Crystals of space group Pm screened for a given transverse speed of sound

Among 12 crystals of space group Pm, we looked for a crystal with a transverse speed of sound of 3.425 km/s, within 0.050 km/s. Each candidate was calculated separately with SevenNet-l3i5 in SevenNet 0.13.0.

We started from the mean nearest-neighbour distance of the candidates, which earlier calculations had already provided, as given below.

| candidate | mean nearest-neighbour distance (Å) |
|---|---|
| Ni2Pd2Si3Ge | 2.36 |
| CoNiPt2Ge4 | 2.40 |
| Ca2ZrSnO6 | 2.11 |
| Co3NiCu4 | 2.48 |
| Hf4Cr2C3N3 | 2.10 |
| Al5GaSb3As3 | 2.56 |
| Ta2Nb4HgSn | 2.72 |
| Zr2CoCu | 2.68 |
| Ni6Pd2Si3Ge | 2.33 |
| Al5GaSbAs5 | 2.51 |
| Zr4CoPt3Si4 | 2.55 |
| V3Al3N8 | 1.82 |

The choice of the next candidate followed earlier results for crystals of space group Pm, in which a larger mean nearest-neighbour distance was mostly accompanied by a lower transverse speed of sound. The search began with Ta2Nb4HgSn. Its transverse speed of sound was calculated as 1.833 km/s. Because the last result was too low, Hf4Cr2C3N3, with a smaller mean nearest-neighbour distance of 2.10 Å, was calculated next and gave 2.580 km/s. Since the value was too low, the next candidate had a smaller mean nearest-neighbour distance. This was V3Al3N8, with a mean nearest-neighbour distance of 1.82 Å, and it gave 3.428 km/s. This was the crystal we had been looking for, and the search ended there.